Biaxial strain in the (0001) plane as a route to a target band gap in Mo2Te3Se (P-6m2)

This search looks for the biaxial strain in the (0001) plane at which the band gap of Mo2Te3Se (P-6m2) equals 1.44 eV, to within 0.01 eV. All runs are done with PBE0@PBE in GPAW 26.7.0. The structures come from an earlier relaxation with rev-vdW-DF2. Runs can only be done at -1, -0.5, 0, +0.5 and +1 %.

A first run at 0 % gives 1.40 eV. This is below the target, and one run cannot tell which way to move. A second run at +1 % gives 1.35 eV. A straight line through the last two runs reaches the target at about -0.80 %. The nearest available setting is -1 %, which gives 1.44 eV. This is within the tolerance, and the search ends after three runs.

For reference, the runs described so far are listed below in their original order.

| strain (%) | band gap (eV) |
|---|---|
| 0 | 1.40 |
| 1 | 1.35 |
| -1 | 1.44 |